This search went through 12 crystals that contain tantalum to find one with a volume per atom of 10.5 Å³, within 0.3 Å³, with the volume per atom obtained for each candidate in turn from MACE-MPA-0 calculations in MACE. The mean atomic mass of each candidate was already known and is listed below.

| candidate | structure | mean atomic mass (u) |
|---|---|---|
| LaTa2AlO8 | Cm | 55 |
| TaNb3V2C3 | Cm | 66 |
| Mg2TaPt3 | P4/mmm | 136 |
| TaCrN2 | Pmm2 | 65 |
| Ta3Nb3In2 | Pmm2 | 131 |
| TaMo3N4 | P-6m2 | 66 |
| HfTi2Ta2N5 | R3m | 71 |
| CaTaNb2O6 | Amm2 | 50 |
| TaInSn2O6 | P4/mmm | 63 |
| TaW | CsCl type | 182 |
| ScTaGe2O6 | Pmm2 | 47 |
| TaNbAs4 | Cm | 96 |

The choice of the next candidate followed earlier results for crystals that contain tantalum, in which a higher mean atomic mass was mostly accompanied by a larger volume per atom.

First, TaW was calculated, giving a volume per atom of 17.1 Å³. Because the last result was too high, HfTi2Ta2N5, with a lower mean atomic mass of 71 u, was calculated next and gave 10.5 Å³. At 10.5 Å³, the result for HfTi2Ta2N5 met the target of 10.5 Å³, and the search was complete after two runs.